For HfO2 (P4_2/nmc), we vary the pressure until the basal-plane thermal expansion coefficient at 300 K matches 7.1 ×10⁻⁶/K to within 0.1 ×10⁻⁶/K, calculated with PBEsol in Quantum ESPRESSO. No setting other than 0, 2.5, 5 and 7.5 GPa can be sampled.

We start at 5 GPa and obtain 7.4 ×10⁻⁶/K.

The value is too high. To learn which way to move, a second run at 2.5 GPa is made, giving 8.0 ×10⁻⁶/K.

The last step went the wrong way, so 7.5 GPa, on the other side, is next. It gives 7.1 ×10⁻⁶/K.

The search is complete after three runs, since this value matches the target within the tolerance.

All runs described above are listed below in the order performed.

```
pressure (GPa)  basal-plane thermal expansion coefficient at 300 K (×10⁻⁶/K)
5                                                                        7.4
2.5                                                                      8.0
7.5                                                                      7.1
```